**Search over strain along [0001] under uniaxial stress for a target density of SiC (P6_3mc)**

For SiC (P6_3mc), the strain along [0001] under uniaxial stress is varied until the density comes to 3.242 g/cm³, within 0.008 g/cm³. The calculations use Tersoff in LAMMPS. The available settings are -1.5, 0, +1.5 and +3 %, and runs at any other setting are not possible.

At 0 %, the result is 3.301 g/cm³.

Because stretching a crystal usually lowers its density, a value that is too high calls for a move toward +3 %. That run gives 3.219 g/cm³.

A linear estimate from the last two runs puts the target near +2.2 %. The next run is at +1.5 %, the closest setting available, and gives 3.260 g/cm³.

Between the neighbouring settings +1.5 % and +3 % the result passes through 3.242 g/cm³, yet neither is within tolerance. The nearer of the two is +1.5 %, giving 3.260 g/cm³. The linear estimate for the target is about +2.2 %.